**Finding the pressure that gives BN (zinc blende) a chosen elastic constant C11**

Using PBEsol in Quantum ESPRESSO, we look for the pressure that brings the elastic constant C11 of BN (zinc blende) to 836.2 GPa, within 4.0 GPa. We can run calculations at 0, 5, 10 and 20 GPa and at no other settings.

The search begins with a run at 0 GPa, giving 792.2 GPa. With the first run at the end of the available range and its result too low, the search can only move one way. Next is 10 GPa, which gives 837.7 GPa. This meets the target of 836.2 GPa within the tolerance, so no further runs are needed.